In this section, the biaxial strain in the (001) plane was sought at which the band gap of Ti3SiO8 (P2/m) reached 1.494 eV to within 0.007 eV. The runs were made with PBEsol in ABINIT. No settings other than -3.6, -2.4, -1.2 and 0 % could be used for the runs.

The first run, at −1.2 %, gave 1.510 eV.

The value was too high. Since one run alone did not indicate the direction, a second one followed at −2.4 %, giving 1.595 eV.

Since the last step had gone in the wrong direction, 0 %, on the other side, was taken next. It gave 1.476 eV.

Although the target of 1.494 eV lay between the results of the adjacent settings −1.2 % and 0 %, neither result fell within the tolerance. −1.2 % came closest, giving 1.510 eV. Interpolating linearly between the two results, the target would have been reached at about −0.6 %.

For reference, every run of this search is collected below in chronological order.

```
strain (%)  band gap (eV)
−1.2                1.510
−2.4                1.595
0                   1.476
```